Which pressure brings the density of SiGeO4 (P-6m2) to 2.57 g/cm³ within 0.01 g/cm³? r2SCAN runs in VASP decide it. The settings are limited to 0, 2, 4 and 8 GPa.

Start at 0 GPa, giving 2.43 g/cm³. The result so far is too low, and pressure raises the density. 4 GPa is therefore next and gives 2.50 g/cm³. A straight line through the last two results points to about 8.0 GPa. 8 GPa is the nearest setting and gives 2.56 g/cm³. That meets the target of 2.57 g/cm³ within tolerance after three runs. Search complete.